Finding the pressure that gives MgZnSn2O6 (R3) a set band gap

We want the pressure at which the band gap of MgZnSn2O6 (R3) reaches 2.029 eV, within 0.010 eV. PBEsol calculations in VASP 6.6.1 answer this. The runs exist for 0, 2, 4, 6 and 8 GPa, and for no other settings.

The search starts at 0 GPa, with a result of 1.918 eV.

With the first run placed at the extreme end of the range and its result too low, the search could only move in one direction. 2 GPa was therefore tried next, giving 1.972 eV.

The last two runs give a linear estimate of about 4.1 GPa. We choose 4 GPa, the closest setting, and find 2.022 eV.

This is close enough. We end the search here.